For HfO2 (single layer), the aim is to find the biaxial strain in its plane at which the mean nearest-neighbour distance comes to 2.0982 Å within 0.0020 Å. Calculations with PBEsol, carried out in GPAW 26.7.0, settle the matter. Runs are possible at no settings other than -1.2, 0, +1.2 and +2.4 %, so the question can be answered only to within the spacing of this set.

Starting at -1.2 %, one obtains 2.0876 Å. It is known that stretching a crystal usually moves its atoms apart. With the current value too low, this fixes the side on which the search must continue, and the run with +1.2 % returned 2.1097 Å. The last two runs, joined by a straight line, suggest that the target is reached at about 0.0 %. We therefore take 0 %, the nearest setting, and obtain 2.0984 Å. This meets the target 2.0982 Å within the tolerance, which concludes the search after three runs.